It was to be determined at which share of Ag replaced by Li the mean nearest-neighbour distance of AgF (CsCl type) comes to 2.2605 Å within 0.0400 Å. Calculations were performed with Quantum ESPRESSO 7.5 at the PBEsol level. Runs are available at 0, 50, 75 and 100 % only.

Initially, 100 % was used, and 2.1803 Å was obtained. A value below the target was obtained in the first run, which used a setting at one end of the range. The search is therefore continued on the one remaining side, with 50 %. The result is 2.4624 Å. Drawing a straight line through the last two points yields about 86 % for the target. The next run was therefore performed at 75 %, giving 2.3700 Å. The search is ended without a suitable setting. For the neighbouring settings 75 % and 100 %, results on either side of 2.2605 Å were obtained, and neither lies within the tolerance. The nearest result, 2.1803 Å, was given by 100 %. Linear interpolation between the two places the target at about 89 %.

The runs are summarized below in chronological order.

| share replaced (%) | mean nearest-neighbour distance (Å) |
|---|---|
| 100 | 2.1803 |
| 50 | 2.4624 |
| 75 | 2.3700 |